### Finding the share of S replaced by Se that gives TaSnS4 (single layer) a target mean nearest-neighbour distance

This workflow searches for the share of S replaced by Se that brings the mean nearest-neighbour distance of TaSnS4 (single layer) to 2.611 Å (tolerance 0.006 Å). Each run is a PBEsol calculation in VASP 6.6.1. Runs are possible at 0, 25, 62.5, 87.5 and 100 % and at no other setting.

The search begins with a run at 0 %. The result is 2.479 Å. With the first run at the limit of the range giving too low a value, the remaining settings all lie on one side of it. Of these, 62.5 % is taken next. The result is 2.543 Å. The change was in the right direction but too small, so we go further, to 87.5 %, which yields 2.567 Å. The step was not large enough. Going on to 100 % gives 2.608 Å. With this value inside the tolerance, the workflow finishes.